At which share of P replaced by N does the lattice parameter c of TaNbP2 (Imm2) reach 3.066 Å, within 0.040 Å? I answer this question with calculations using PET-MAD-S 1.6 in UPET. Calculations are available only at the following settings: 0, 25, 50, 75 and 100 %.

The first run, at 50 %, gives 3.153 Å.

The value is above the target, and a single run does not show which way to go. A second calculation at 100 % gives 2.915 Å.

Drawing a straight line through the two most recent points, I expect the target at about 68 %. The nearest setting I can use is 75 %, giving 2.975 Å.

The closest I can get is 50 %, which gives 3.153 Å. The target of 3.066 Å lies between the results for 50 % and 75 %, neighbouring settings with no other available setting between them, and neither is within the tolerance. Joining the two results by a straight line, I find the target at about 62 %.